To find a crystal among 12 films with (10-10) faces whose surface energy is 2.071 J/m², within 0.100 J/m², we run PET-OMat-S calculations in UPET for one candidate at a time.

Earlier calculations give the mean nearest-neighbour distance for every candidate, as listed in the following table.

```
candidate        crystal structure    film  mean nearest-neighbour distance (Å)
Pb3Te2Se(10-10)              P-3m1  15.5 Å                                3.039
ZrTa2C3(10-10)               P-3m1   8.3 Å                                2.101
Zr2AlN(10-10)             P6_3/mmc  14.0 Å                                2.405
Al2CuIr(10-10)              P6_3mc   7.2 Å                                2.490
AlP(10-10)                wurtzite  13.5 Å                                2.347
PtSn(10-10)              NiAs type   7.1 Å                                2.727
AlNi(10-10)                   R-3m   3.9 Å                                2.397
AlGa(10-10)                   R-3m   8.3 Å                                2.733
Cu5W(10-10)                 P6_322   7.8 Å                                2.494
ZrHfC2(10-10)                 R-3m   5.7 Å                                2.133
Al2InN3(10-10)               P-3m1  13.1 Å                                1.984
Hf2NbN3(10-10)               P-3m1   8.3 Å                                2.124
```

Since earlier results for films with (10-10) faces show that a larger mean nearest-neighbour distance mostly goes with a lower surface energy, this trend serves as a guide in the search.

We begin with Al2InN3(10-10), which gives 2.589 J/m².

This is too high, so we turn to a crystal with a larger mean nearest-neighbour distance: ZrHfC2(10-10), with 2.133 Å. It gives 3.399 J/m².

Contrary to the rule of thumb, ZrHfC2(10-10) takes us further from the target. The mean nearest-neighbour distance alone does not decide the outcome. Being above the target, this points to a larger mean nearest-neighbour distance, so we try Cu5W(10-10) at 2.494 Å. It yields 2.075 J/m².

The result agrees with 2.071 J/m² within the tolerance, so this is the crystal that was sought.